Target: a volume per atom of 11.76 Å³ for Ta3CN2 (Amm2), within 0.01 Å³. The setting varied is strain along [010] under uniaxial stress, and each run is carried out with PBE in CP2K. Only the settings 0, +0.75, +1.5 and +2.25 % are available for runs in this workflow.

We start at 0 %, which gives 11.63 Å³.

Because stretching a crystal usually gives it more volume and the current value is too low, the workflow selects +0.75 % as the next setting. It returns 11.67 Å³.

The last two runs, joined by a straight line, point to about +2.44 %. Running at the nearest available setting, +2.25 %, gives 11.76 Å³.

As this falls within the tolerance, the search is complete after three runs.